Matching a wanted maximum zone-centre phonon frequency without LO shift among crystals of four elements

We have 11 crystals of four elements and want one with a maximum zone-centre phonon frequency without LO shift of 148.36 cm⁻¹, allowing 20.00 cm⁻¹. Calculations with MACE-MPA-0 in MACE are made for one candidate at a time. Earlier calculations have already provided the mean nearest-neighbour distance for all candidates. They are collected in the following table.

| candidate | structure | mean nearest-neighbour distance (Å) |
|---|---|---|
| Ba3ZrNb2O9 | P-3m1 | 2.255 |
| Ba2HgGeO5 | Pmm2 | 2.139 |
| CdPb6Te5Se2 | R3m | 3.004 |
| BaZrAl4Au4 | P4mm | 2.695 |
| TaNbAsP | Imm2 | 2.544 |
| CaZn2AsP | P3m1 | 2.593 |
| TiAlCoIr | Pmmm | 2.602 |
| MnAlFeAu | F-43m | 2.634 |
| NaInCuS3 | Imm2 | 2.416 |
| KZr2BiO6 | I-42m | 2.222 |
| Zn2SiGeN4 | Pc | 1.866 |

Among crystals of four elements, a larger mean nearest-neighbour distance has mostly gone together with a lower maximum zone-centre phonon frequency without LO shift in earlier results, and this guides our choice.

We begin with Ba2HgGeO5, for which the calculation gives 737.93 cm⁻¹.

Too high, then, and so the next candidate should have a larger mean nearest-neighbour distance. We take CdPb6Te5Se2 (3.004 Å) and find 135.19 cm⁻¹.

That is close enough to the target of 148.36 cm⁻¹, so this crystal is our answer.